Search for a target band gap among crystals that contain fluorine

To find which of 12 crystals that contain fluorine had a band gap of 4.58 eV (tolerance 0.20 eV), I calculated the band gap candidate by candidate using the unnamed plane-wave code with PBE0. Each candidate's mean atomic mass was known in advance and is given here.

```
candidate                  mean atomic mass (u)
PbF2 (fluorite)                              82
CsPbF3 (cubic perovskite)                    79
KNiF3 (cubic perovskite)                     31
SiF4 (I-43m)                                 21
TlF (Pbcm)                                  112
NaF (rock salt)                              21
H4NF (P6_3mc)                                 6
BaLiF3 (cubic perovskite)                    40
KCdF3 (cubic perovskite)                     42
BaF2 (fluorite)                              58
BaFI (P4/nmm)                                94
RbZnF3 (cubic perovskite)                    42
```

In earlier results for crystals that contain fluorine, the band gap was mostly smaller when the mean atomic mass was higher, which I used to pick the next candidate.

1. First I calculated H4NF. Its band gap was 8.59 eV.
2. Since the value was too high, I went for BaF2, with a higher mean atomic mass of 58 u. It came out at 9.52 eV.
3. The step to BaF2 led away from the target, against expectation, so the mean atomic mass did not tell the whole story. The search continued. Since the value was too high, I went for TlF, with a higher mean atomic mass of 112 u. It came out at 4.48 eV.

That matched the target of 4.58 eV within the tolerance, which made this crystal the answer.